**Electronic permittivity as a selection criterion for crystals of space group R-3c**

The aim is to identify which of 10 crystals of space group R-3c has an electronic permittivity of 3.060, within 0.060. The electronic permittivity is calculated for one candidate at a time, using r2SCAN in the unnamed plane-wave code. For all candidates, the minimum direct gap has already been calculated. The values are collected below.

```
candidate  minimum direct gap (eV)
Mg3N2                          1.8
In2O3                          1.8
Al2O3                          7.1
CdCO3                          4.4
YGaO3                          4.9
AlBO3                          7.0
LaAlO3                         4.4
LuGaO3                         4.7
LaGaO3                         4.6
SrHfO3                         4.7
```

Earlier results for crystals of space group R-3c show that those with a larger minimum direct gap mostly have a lower electronic permittivity. This relation is used to guide the choice of candidates.

LaAlO3 is taken as the first candidate. The calculated electronic permittivity is 4.399. The value lies above the target. The search therefore moves to Al2O3, whose minimum direct gap of 7.1 eV is larger, and obtains 3.058. The value agrees with the target of 3.060 within the tolerance, so this crystal is the one being looked for.